This section finds the thickness of a film with (111) faces that gives Ti3Au (Cu3Au type) a mean nearest-neighbour distance of 2.8175 Å, within 0.0005 Å. All runs used PET-OMAD-S as implemented in UPET. Only 7, 9.3, 11.6 and 13.9 Å are available as settings for the runs.

The run at 7 Å gives 2.8097 Å.
The result of the first run was too low. That run used a setting at the end of the range, so only one side was left to search. With 9.3 Å, the value was 2.8098 Å.
We went further in the same direction, to 13.9 Å. This gives 2.8194 Å.
Between 9.3 Å and 13.9 Å the result crosses the target, so the next setting is 11.6 Å. It gives 2.8176 Å.
This meets the target within the tolerance. The search required four runs.

The table below lists all runs in the order in which they were made.

| thickness (Å) | mean nearest-neighbour distance (Å) |
|---|---|
| 7 | 2.8097 |
| 9.3 | 2.8098 |
| 13.9 | 2.8194 |
| 11.6 | 2.8176 |